## Mean nearest-neighbour distance of AlIn3O6 (R3) as a function of shear strain between [1-100] and [0001]

This memo describes a search for the shear strain between [1-100] and [0001] at which AlIn3O6 (R3) has a mean nearest-neighbour distance of 2.011 Å, with a tolerance of 0.001 Å. The calculations use PBE in VASP 6.6.1. Only the following settings can be evaluated: 0, +1.8, +3.6 and +5.4 %.

The starting point is 0 %. The result there is 2.017 Å.

The opening run was placed at the end of the range and returned a value above the target. This leaves candidate settings on one side only. The run at +3.6 % follows and yields 2.011 Å.

The result agrees with the target of 2.011 Å within the tolerance, so no further runs are needed.